Matching a required minimum direct gap within crystals that contain niobium

We search 10 crystals that contain niobium for a minimum direct gap of 1.435 eV within 0.100 eV, running PBE in FLEUR on one candidate after another. The crystal structures come from an earlier relaxation with PBEsol.

The mean atomic mass is known beforehand for each candidate:

```
candidate                  mean atomic mass (u)
Ca2ScNbO6 (P4/mmm)                        31.40
TaNbGeO6 (P4_2nm)                         49.16
Sr2ScNbO6 (P4/mmm)                        40.91
YNbSi2O8 (I-4)                            30.50
LiNbO3 (R3c)                              29.57
AgNbO3 (cubic perovskite)                 49.75
Li2TaNbO6 (R3)                            38.37
Ba2ScNbO6 (P4/mmm)                        50.85
K2NbSbO6 (P4/mmm)                         38.89
LuNbO4 (P-4m2)                            55.31
```

The choice draws on earlier results for crystals that contain niobium: where the mean atomic mass is higher, the minimum direct gap is mostly smaller. The first calculation, for TaNbGeO6, returns a minimum direct gap of 0.902 eV. Below target. Next comes Sr2ScNbO6, with a lower mean atomic mass (40.91 u), and the result is 0.961 eV. Too low. The next choice is Li2TaNbO6, with a lower mean atomic mass of 38.37 u, and it returns 3.644 eV. The linear estimate from the last two results points to a mean atomic mass near 40.46 u. We take K2NbSbO6 (38.89 u), the nearest of those left, and get 1.425 eV. That value meets the target, which identifies this crystal and ends the search.